The question is at which pressure the mean nearest-neighbour distance of LuTaO4 (P-4m2) comes to 2.078 Å, within 0.001 Å. It is settled by PBE calculations run in VASP 6.6.1. We can run at 0, 5, 10, 15 and 20 GPa, nothing in between.

Starting at 0 GPa: 2.085 Å. Current result too high, and pressure usually brings the atoms closer together, so the search moves to 5 GPa. Result: 2.082 Å. Drawing a straight line through the last two results puts the target near 11.7 GPa. Next run at 10 GPa, the nearest available, gives 2.078 Å. This is within the tolerance, so the search ends.